For Ni3Te2 (P2_1/m), the question is which biaxial strain in the (001) plane gives a density of 8.66 g/cm³, with a tolerance of 0.01 g/cm³. The runs use PBEsol in GPAW 26.7.0. Calculations are available only at -0.5, 0, +0.5 and +1 %.

The first run, at +1 %, gives 8.51 g/cm³. So far the value is too low. It is known that stretching a crystal usually lowers its density, and this points to +0.5 % as the next setting. The calculation there gives 8.56 g/cm³. The last two runs, joined by a straight line, point to about -0.50 %. The nearest setting on offer is -0.5 %. It gives 8.66 g/cm³. This meets the target of 8.66 g/cm³ within the tolerance, which ends the search.